# Finding the pressure that gives Al3Pt2 (P-3m1) the basal-plane phonon-limited resistivity at 300 K we want

We want the pressure at which the basal-plane phonon-limited resistivity at 300 K of Al3Pt2 (P-3m1) reaches 4.2 μΩ cm, within 0.1 μΩ cm, and we find it with PBEsol calculations in the unnamed plane-wave code. The runs are limited to 0, 5, 10 and 20 GPa, and nothing in between.

Our first try is at 0 GPa, and it comes out at 5.3 μΩ cm. Starting at an end of the range, we get a value that is too high. That leaves one direction to search in. 5 GPa comes next and gives 4.9 μΩ cm.

Fitting a straight line to the last two results, we land at roughly 13.8 GPa. The closest setting is 10 GPa, and there we get 4.6 μΩ cm. If we draw a straight line through the last two points, it reaches the target near 16.7 GPa. We run the closest available setting, 20 GPa, and get 4.2 μΩ cm. Close enough: the result sits within the tolerance, so the search ends here.